Target: a longitudinal speed of sound of 3.2 km/s ± 0.2 km/s, sought among 14 crystals of space group Cm. Each candidate is a separate PET-MAD-S 1.6 calculation in UPET. Values of volume per atom from earlier calculations are listed for every candidate below.

| candidate | volume per atom (Å³) |
|---|---|
| Al3Ga2InPN5 | 12.93 |
| Hg4Te2SeS | 31.64 |
| Si8GeSn6C | 23.76 |
| Zn5Te4Se | 27.28 |
| Al2GaIn2N5 | 12.47 |
| Al2In3Sb2P3 | 26.84 |
| Li4GeCS6 | 19.95 |
| In3SbAsN | 25.19 |
| ScHfVW2Mo | 17.74 |
| AlGa2Cd3Sb3Te3 | 32.03 |
| Zr4Si3Ge5 | 17.79 |
| GaIn4BAs3P3 | 23.19 |
| Al3GaBi2SbP | 28.11 |
| Mg4TeS3 | 25.15 |

Earlier work on crystals of space group Cm suggests that their volumes per atom and longitudinal speeds of sound mostly move in opposite directions, a larger volume per atom going with a lower longitudinal speed of sound. That guided the selection here.

The first candidate is GaIn4BAs3P3, with a longitudinal speed of sound of 4.8 km/s. Too high. Moving to a larger volume per atom, the search takes Hg4Te2SeS, at 31.64 Å³, which returns 2.8 km/s. Taking the last two results as points on a straight line places the target at a volume per atom near 29.95 Å³. With 28.11 Å³, Al3GaBi2SbP is the nearest remaining candidate. It gives 4.2 km/s. The search was closed at this point. Its rule, together with the values found so far, narrows the volume per atom of the crystal sought to between 28.11 Å³ and 31.64 Å³. None of the candidates still untried lies within that range, and the closest result remains Hg4Te2SeS's, at 2.8 km/s.